To find which of 12 crystals of space group Cmmm has a volume per atom of 12.4 Å³ within 0.2 Å³, we run LDA calculations in VASP, one candidate at a time.

The mean atomic mass is already known for each candidate and is listed below.

| candidate | mean atomic mass (u) |
|---|---|
| TiMo | 71.9 |
| TaRu | 141.0 |
| Nb8N5 | 62.6 |
| PbSb | 164.5 |
| ZnAg | 86.6 |
| Li3Os | 52.8 |
| Ta2O5 | 63.1 |
| Nb3Pd | 96.3 |
| WMo | 139.9 |
| NbW | 138.4 |
| NbMoO4 | 42.1 |
| CsO2 | 55.0 |

For crystals of space group Cmmm, a higher mean atomic mass has mostly gone along with a larger volume per atom in earlier results. That trend guides which candidate to try.

1. The first candidate is CsO2, with a volume per atom of 17.9 Å³.
2. With the result above the target, we try NbMoO4, whose mean atomic mass of 42.1 u is lower. Its result is 11.0 Å³.
3. From a linear estimate based on the last two results, the target lies at a mean atomic mass of about 44.7 u. Among those left, Li3Os is nearest (52.8 u) and gives 12.3 Å³.

This crystal fits the target of 12.4 Å³, which ends the search.